Of 14 crystals of space group P-4m2, one is sought whose volume per atom is 35.2 Å³, within 0.8 Å³. Runs use PBE in GPAW, one candidate after another.

The table lists the mean atomic mass of each candidate, which is already known.

```json
[
  {"candidate": "GaAlP2", "mean atomic mass (u)": 39.7},
  {"candidate": "GeSn2Pb", "mean atomic mass (u)": 129.3},
  {"candidate": "ZrGeO4", "mean atomic mass (u)": 38.0},
  {"candidate": "CdSnAs2", "mean atomic mass (u)": 95.2},
  {"candidate": "W7Mo", "mean atomic mass (u)": 172.9},
  {"candidate": "Hf2SiGeO8", "mean atomic mass (u)": 48.8},
  {"candidate": "ZnCuS2", "mean atomic mass (u)": 48.3},
  {"candidate": "MgZn2HgTe4", "mean atomic mass (u)": 108.3},
  {"candidate": "MgCdTe2", "mean atomic mass (u)": 98.0},
  {"candidate": "SiSn3", "mean atomic mass (u)": 96.1},
  {"candidate": "Zn2SO", "mean atomic mass (u)": 44.7},
  {"candidate": "TaSiGe2", "mean atomic mass (u)": 88.6},
  {"candidate": "Cs2Sn2Br3Cl3", "mean atomic mass (u)": 84.9},
  {"candidate": "MgCuS2", "mean atomic mass (u)": 38.0}
]
```

For crystals of space group P-4m2, earlier results link a higher mean atomic mass with a larger volume per atom in most cases. That trend steers the choice of candidate.

First candidate: Zn2SO. It gives 15.9 Å³.

Since the value is too low, GeSn2Pb is chosen for its higher mean atomic mass of 129.3 u. Its result is 34.8 Å³.

The crystal matches the target of 35.2 Å³, so no further crystals need checking.